**Adjusting the biaxial strain in the (001) plane to reach a target volume per atom in Ti2Nb2MoN5 (Cm)**

For Ti2Nb2MoN5 (Cm), a volume per atom of 10.280 Å³ is wanted, with a tolerance of 0.020 Å³. The biaxial strain in the (001) plane is changed from run to run, and the volume per atom is calculated each time with PET-OMAD-S in UPET. Runs are restricted to a fixed set of settings, namely 0, +1.2, +2.4 and +3.6 %.

The search is started at 0 %, where 9.924 Å³ is obtained. So far the result is too low. It is known that stretching a crystal usually gives it more volume. Accordingly, +1.2 % is tried next, and 10.049 Å³ is obtained. By a linear estimate through the last two points, about +3.4 % would be needed. The run is therefore made at +3.6 %, the nearest available setting, and gives 10.293 Å³. The required accuracy has been reached, and the search is finished with three runs.